# Finding the biaxial strain in the (001) plane that gives MgO (rock salt) a set strain normal to the plane

The strain normal to the plane of MgO (rock salt) depends on the biaxial strain in the (001) plane. We look for the setting that gives 0.45 %, within 0.10 %. Each run uses r2SCAN in VASP. We can run the calculation only at -1.6, -0.8, +0.8 and +1.6 %.

The first run, at +0.8 %, gives −0.47 %. Physics points the way here: a crystal that is stretched in a plane usually gets thinner across it. With the value too low, we pick −0.8 %. The result is 0.49 %. This meets the target of 0.45 %. The search ends.